Of 13 crystals of space group Pm, the one whose mean nearest-neighbour distance equals 2.4812 Å to within 0.0300 Å is to be identified. Calculations are done singly, with PBE using SIESTA.

The candidates and their known values of the mean atomic mass are listed below.

\begin{tabular}{lr}
\hline
candidate & mean atomic mass (u) \\
\hline
VPtSiGe & 86.7 \\
MgCdCu4Si2Se8 & 67.4 \\
CoPt3Si4 & 94.6 \\
LaYH2O4 & 36.7 \\
Ti4GeSn2C & 64.2 \\
PdPtSiGe & 100.6 \\
YBiH2O4 & 45.5 \\
MgCdCo2O4 & 39.8 \\
SrPbS2O6 & 45.5 \\
HfTi3Si3Ge & 59.9 \\
Ti5Ni3Si8 & 40.0 \\
MgZn3SeS3 & 49.4 \\
Zr3Si3N8 & 33.6 \\
\hline
\end{tabular}

Among crystals of space group Pm, a higher mean atomic mass has in earlier results mostly gone with a larger mean nearest-neighbour distance, and the selection is made accordingly.

Starting with YBiH2O4, the result was 1.6584 Å. As the value is too low, the search moved to a higher mean atomic mass, choosing PdPtSiGe (100.6 u). The calculation gave 2.5044 Å. This identifies the crystal in question, and no further candidates were examined.